The mean nearest-neighbour distance of ZrCo6SiGe5 (P6mm) depends on the biaxial strain in the (0001) plane. Which biaxial strain in the (0001) plane gives 2.420 Å, within 0.001 Å? PBEsol calculations in VASP 6.6.1 are used to find out. Runs are available only at -3, -1.5, 0, +1.5 and +3 %.

The first run is at -3 %. It gives 2.423 Å.

Since the first value was too high and came from an end setting, the search can only move one way. It moves to -1.5 %, which gives 2.418 Å.

The search ends without a match. -3 % and -1.5 % are neighbours, and 2.420 Å falls between their results. Neither is close enough. Closest: -1.5 % at 2.418 Å. Linear interpolation puts the target near -2.1 %.